Which strain along [100] under uniaxial stress gives Ti8Si7Ge (P2/m) a volume per atom of 14.897 Å³? The tolerance is 0.010 Å³. Runs with PBE in GPAW settle this. The permitted settings are -2.4, -1.2, 0, +1.2 and +2.4 %. Runs at other settings are not possible.

The first run, at 0 %, gives 14.814 Å³.

It is known that stretching a crystal usually gives it more volume. The value reached so far is too low. The next run therefore uses +2.4 %. Its result is 14.968 Å³.

By a linear estimate, the target lies near +1.3 %. The next run uses +1.2 %, which is nearest. It gives 14.894 Å³.

With 14.894 Å³, the run at +1.2 % lies within the tolerance. The search is complete after three runs.